Here we're looking for the biaxial strain in the (001) plane that gives TaNbAl6 (P4/mmm) an in-plane stress of 1.7 GPa, within 0.3 GPa. The calculations are done with PBEsol in GPAW 26.7.0. We can only run it at -1, -0.5, +0.5 and +1 %, so those are the settings to pick from.

Starting at -1 %, we get -3.6 GPa.

So far the result is too low. The physics helps here: more stretching needs more tensile stress. Following that, we pick -0.5 %, which comes out at -1.8 GPa.

The linear estimate from the last two runs puts the target at about +0.47 %. At +0.5 %, the nearest option, we get 1.6 GPa.

That lands inside the tolerance around the target of 1.7 GPa, so we stop.